There are 14 crystals that contain iron to choose from. We want a minimum direct gap of 0.408 eV, with a tolerance of 0.050 eV. SIESTA computes one candidate at a time with PBE. Earlier calculations give the volume per atom of each candidate. The table lists these values.

\begin{tabular}{lr}
\hline
candidate & volume per atom (Å³) \\
\hline
FeP2 (Pnnm) & 12.77 \\
Ca2FeH6 (Fm-3m) & 9.64 \\
BaZnFeH6 (F-43m) & 10.62 \\
MgFePbH6 (F-43m) & 9.65 \\
BaCaFeH6 (F-43m) & 11.84 \\
SrMgFeH6 (F-43m) & 9.56 \\
BaMgFeH6 (F-43m) & 10.94 \\
BaCdFeH6 (F-43m) & 11.17 \\
Mg2FeH6 (Fm-3m) & 7.30 \\
Sr2FeH6 (Fm-3m) & 11.49 \\
FeAs2 (Pnnm) & 15.59 \\
BaSrFeH6 (F-43m) & 12.63 \\
FeF2 (rutile) & 12.49 \\
CaMgFeH6 (F-43m) & 8.50 \\
\hline
\end{tabular}

The choice rests on earlier results for crystals that contain iron. There, a larger volume per atom mostly comes with a smaller minimum direct gap.

We start with BaCaFeH6. The result is 1.261 eV.

Too high. The next candidate needs a larger volume per atom. We take FeAs2, at 15.59 Å³. The result is 0.384 eV.

This matches the target of 0.408 eV. The crystal sought is found after two runs.